Locating, among crystals of three elements, a crystal of given minimum direct gap

Among 13 crystals of three elements, I looked for one with a minimum direct gap of 1.218 eV within 0.100 eV, calculating the minimum direct gap with PBEsol in GPAW 26.7.0 for one candidate at a time. The structures used here had been relaxed with PBE in advance.

I list below the mean atomic mass of each candidate, which is known in advance.

```
candidate	structure	mean atomic mass (u)
Sc2GaN3	P3m1	33.61
ZnIn2O4	spinel	51.29
GaIn3O6	R3	51.02
Al2SbAs	R3m	62.66
Si2SnO6	C222	30.10
ScInN2	P4/nmm	46.95
GaInS3	R-3	56.14
Pb6Se5S	P2/m	139.18
Al3Ga5N8	Cm	33.85
ZrSi5N8	Pm	24.55
Ba2ZrO4	I4/mmm	61.41
MgZn3S4	P3m1	43.59
Na2PtO3	Fddd	48.18
```

The choice of candidates was guided by earlier results for crystals of three elements, in which a higher mean atomic mass was mostly accompanied by a smaller minimum direct gap.

The first candidate was Al3Ga5N8, for which I obtained a minimum direct gap of 2.483 eV. The value exceeds the target. I therefore chose a candidate with a higher mean atomic mass, namely Al2SbAs (62.66 u), and obtained 0.324 eV. A straight line through the last two results puts the target at a mean atomic mass of about 50.73 u. Of the remaining candidates, GaIn3O6 comes closest, at 51.02 u, and it gave 1.174 eV. With this result inside the tolerance, I identified this crystal as the one sought.